# Candidate search for a given electron affinity among films with (110) faces that contain tellurium

Target: an electron affinity of 3.394 eV, within 0.040 eV, among 11 films with (110) faces that contain tellurium. Candidates are calculated one at a time with PBE in CP2K. All crystal structures come from a prior relaxation with PBEsol.

For each candidate, the band gap is already available from earlier calculations. Values are listed below.

```
candidate          crystal structure                    film  band gap (eV)
Pb4TeSe2S(110)                  P4mm                  12.3 Å            0.7
KNaLi2Te2(110)                  Pmma                   9.3 Å            2.1
Sn3TeSe3S2(110)                    –  8 Å, Te at the surface            0.4
Pb5Te4Se(110)                 I4/mmm                  12.8 Å            0.8
HgTe(110)                zinc blende                   9.2 Å            0.7
Pb5TeS4(110)                    I4/m                  20.1 Å            0.6
GaAgTe2(110)                   I-42d                   4.4 Å            1.8
Pb2TeSe(110)                  Pmc2_1                   6.3 Å            1.0
CdTe(110)                zinc blende                  13.8 Å            1.4
ReMoTe2S2(110)                  Imm2                  10.0 Å            0.2
Sn4Pb2Te3Se3(110)               P2/m                   7.6 Å            0.5
```

The choice relies on earlier results for films with (110) faces that contain tellurium: where the band gap is larger, the electron affinity is mostly smaller.

Candidate 1, Sn3TeSe3S2(110): electron affinity 5.062 eV.

A candidate with a larger band gap should bring the value down. The next one is GaAgTe2(110), whose band gap is 1.8 eV, and it gives 3.395 eV.

With a target of 3.394 eV, this crystal meets the criterion, and no further crystals are needed.